This section looks for a shear modulus of 30 GPa, within 1 GPa, among 11 crystals that contain lead. We compute the shear modulus of each candidate separately, with PBEsol in VASP 6.6.1. The table below gives the volume per atom of every candidate. These values come from earlier calculations.

```
candidate	structure	volume per atom (Å³)
RhPb	R-3m	19.119
LaAgPb2	P4/nmm	26.675
La3Pb	Cu3Au type	31.006
SnPb2S3	I4/mmm	25.006
AlPb3	Cu3Au type	27.578
Pb2SeS	Pmn2_1	27.113
SiSn2Pb	P-4m2	32.006
Pb4Se3S	Pmmm	27.755
SiPb	zinc blende	29.632
TiSnPb2O6	Fm-3m	12.784
GeSn2Pb	P-4m2	33.098
```

Earlier work on crystals that contain lead shows a trend. A larger volume per atom mostly comes with a lower shear modulus. The next candidate is chosen with this in mind.

For La3Pb, the first candidate, the shear modulus is 25 GPa. Too low. The next candidate should have a smaller volume per atom. Pb4Se3S, at 27.755 Å³, gives 31 GPa. The crystal matches the target within the tolerance. The search ends.